The aim is the strain along [111] under uniaxial stress at which Al2CoIr (Heusler) has a volume per atom of 12.627 Å³, within 0.010 Å³. Runs with PBEsol in GPAW 26.7.0 are used to find it. The available settings are limited to -1, 0, +1 and +2 %.

A first calculation at 0 % yields 12.500 Å³. So far the value was too low. The next setting, +2 %, lies on the side indicated by the fact that stretching a crystal usually gives it more volume. Its result was 12.628 Å³. The value is close enough to the target, so no further run is needed. The search took two runs. Exactly 12.627 Å³ would follow at about +1.98 %, by interpolation between the runs.